This section finds the biaxial strain in the (001) plane giving Sn (I4_1/amd) a density of 7.23 g/cm³, within 0.02 g/cm³, using PET-MAD-S 1.6 calculations in UPET. Calculations are available only at -2, -1, 0, +1 and +2 %.

Starting value: 7.33 g/cm³ at -2 %.

Value so far: too high. Physically, stretching a crystal usually lowers its density. The search therefore moves to -1 %, with the result 7.24 g/cm³.

This is within the tolerance, and the search ends.